## Search over strain along [010] under uniaxial stress for a chosen transverse strain of TaNbMo3 (Cm)

Using rev-vdW-DF2 in CP2K, I search for the strain along [010] under uniaxial stress that gives TaNbMo3 (Cm) a transverse strain of −0.294 %, with a tolerance of 0.050 %. The available settings are -2, -1, +1 and +2 %. I cannot run the calculation at any other value.

At −2 %, the first calculation yields 0.553 %. So far the result has been too high. A crystal that is stretched in one direction usually shrinks across it, which is why I chose −1 % for the next run. The result was 0.273 %. Drawing a straight line through the last two points, I expect the target at about +1.0 %. The run at +1 %, the nearest setting, gives −0.272 %. With that, the target is met and no further runs are needed.